Calculations with rev-vdW-DF2 in CP2K were used to determine at which pressure the lattice parameter a of ScInAsCl (R3m) comes to 3.96 Å, within 0.02 Å. Runs are available at 0, 2, 4 and 8 GPa and at no other settings, which means the setting in question can only be one of these.

Starting at 0 GPa, the calculation gives 4.08 Å. It is known that pressure usually shortens the lattice parameters. With the current value too high, this pointed the search toward 4 GPa, and the run there gave 3.87 Å. A linear estimate from the last two results places the target near 2.3 GPa. The closest setting available is 2 GPa, where the value is 3.97 Å. This satisfies the tolerance, and the search is complete.